# A search over the pressure for a wanted volume per atom of FeCo (Cmmm)

The question here is which pressure gives FeCo (Cmmm) a volume per atom of 10.52 Å³, to within 0.02 Å³. Calculations with PBEsol, run in VASP, are used to answer it. We can perform runs at 0, 2, 4, 6 and 8 GPa, but at no other settings.

A first calculation at 6 GPa returns 10.60 Å³.

The value so far is too high. Since pressure lowers the volume per atom, the next run moves to 8 GPa, which gives 10.51 Å³.

That is within the tolerance, and no further run is needed.